At which biaxial strain in the (100) plane does the band gap of LiTaO3 (Cmcm) come to 3.793 eV, within 0.005 eV? Calculations with PBE, carried out in GPAW 26.7.0, are used to answer this. Prior to the calculations, each crystal structure had been relaxed with PBEsol. Calculations can be carried out only at the following settings: -3, -2, -1 and 0 %.

The initial calculation at 0 % yields 3.731 eV. The first run, at the extreme setting, gave a value that was too low, which leaves only one direction open. The run at −1 % comes next and yields 3.763 eV. A linear estimate from the last two results places the target at about −1.9 %. The closest setting available, −2 %, gives 3.796 eV. The target is thus met within the tolerance, and the search concludes after three runs.